### Finding the strain along [100] under uniaxial stress that gives Sc2Al2InN5 (Immm) a chosen density

For Sc2Al2InN5 (Immm), which strain along [100] under uniaxial stress gives a density of 5.03 g/cm³, within 0.01 g/cm³? We answer this with calculations in UPET, using PET-OMat-S. Runs are possible at -3, -1.5, 0, +1.5 and +3 % and at no other settings.

Starting at 0 %, we obtain 5.08 g/cm³.

As things stand the result is too high. We know that stretching a crystal usually lowers its density, and this points towards +1.5 %. That setting gives 5.03 g/cm³. Since this is close enough to 5.03 g/cm³, the search ends at this point.